Calculations with r2SCAN+SOC in the unnamed code, done for one candidate at a time, are used to find which of 10 crystals of three elements has a volume per atom of 18.555 Å³, within 0.800 Å³. The following table lists the known mean atomic mass of every candidate.

| candidate | structure | mean atomic mass (u) |
|---|---|---|
| HfTiO4 | I4_1/a | 48 |
| ZrHfO4 | I4_1/a | 56 |
| TlCuTe2 | I-42d | 131 |
| InCuTe2 | R-3m | 108 |
| Ti4CN3 | Cmmm | 31 |
| CuAuSn | I4/mmm | 126 |
| In3Ru2Pb | Fmmm | 126 |
| ZnHg3Te4 | P-43m | 147 |
| TiV2C | Cmcm | 40 |
| Lu2AlSi2 | Immm | 87 |

For crystals of three elements, earlier results point to a trend: a higher mean atomic mass mostly comes with a larger volume per atom. The choice of candidates follows it.

A first calculation, for Ti4CN3, yields a volume per atom of 9.632 Å³.

With the value below the target, Lu2AlSi2 is tried next for its higher mean atomic mass of 87 u. The result is 18.810 Å³.

The target of 18.555 Å³ is met within the tolerance by this crystal, and no further candidates are needed.